## A search over crystals of space group I4mm for a set density

The task is to find, among 11 crystals of space group I4mm, a crystal whose density is 6.74 g/cm³. A deviation of 0.10 g/cm³ is allowed. The calculations use PBE in VASP 6.6.1, one crystal after another. The table lists the known mean atomic mass of each candidate.

```json
[
  {"candidate": "CsLaIrO4", "mean atomic mass (u)": 75.4},
  {"candidate": "Al2NiIrRu", "mean atomic mass (u)": 81.2},
  {"candidate": "SmYCuO4", "mean atomic mass (u)": 52.4},
  {"candidate": "Sn5Te3SeS", "mean atomic mass (u)": 108.7},
  {"candidate": "KLaIrO4", "mean atomic mass (u)": 62.0},
  {"candidate": "In4BAs4P", "mean atomic mass (u)": 80.1},
  {"candidate": "YScGaN3", "mean atomic mass (u)": 40.9},
  {"candidate": "La4BiSb", "mean atomic mass (u)": 147.7},
  {"candidate": "LaMgScO4", "mean atomic mass (u)": 38.9},
  {"candidate": "WMoO5", "mean atomic mass (u)": 51.4},
  {"candidate": "TbRhSi3", "mean atomic mass (u)": 69.2}
]
```

Earlier results for crystals of space group I4mm show that those with a higher mean atomic mass mostly have a higher density. We use this to choose the next candidate. We start with Al2NiIrRu. The result is 9.97 g/cm³. The result lies above the target. So we turn to YScGaN3, which has a lower mean atomic mass of 40.9 u. Its value is 5.45 g/cm³. Fit a straight line to the last two results. The target then lies at a mean atomic mass of roughly 52.4 u. So we take SmYCuO4, whose mean atomic mass is 52.4 u. It gives 6.75 g/cm³. This matches the target of 6.74 g/cm³, so this crystal is the answer.